**Which pressure gives Hf2Sn2Pb3C3 (R3m) the mean nearest-neighbour distance we want?**

At which pressure does the mean nearest-neighbour distance of Hf2Sn2Pb3C3 (R3m) reach 2.338 Å, within 0.002 Å? I answer this with LDA calculations in the unnamed plane-wave code. I can only run the calculations at 0, 2, 4 and 6 GPa, so the answer must be picked from these settings.

Starting at 0 GPa, I obtain 2.379 Å.

The value so far is too high. Since pressure usually brings the atoms closer together, I know which side to search on, and I try 4 GPa next. It gives 2.351 Å.

Drawing a straight line through the last two results, I expect the target near 5.9 GPa. I run the closest available setting, 6 GPa, and get 2.338 Å.

At 6 GPa I get 2.338 Å, which meets the target of 2.338 Å. The search took three runs.

For reference, I collect every run from the steps above in the following table, in the order in which they were made.

```json
[
  {"pressure (GPa)": 0, "mean nearest-neighbour distance (Å)": 2.379},
  {"pressure (GPa)": 4, "mean nearest-neighbour distance (Å)": 2.351},
  {"pressure (GPa)": 6, "mean nearest-neighbour distance (Å)": 2.338}
]
```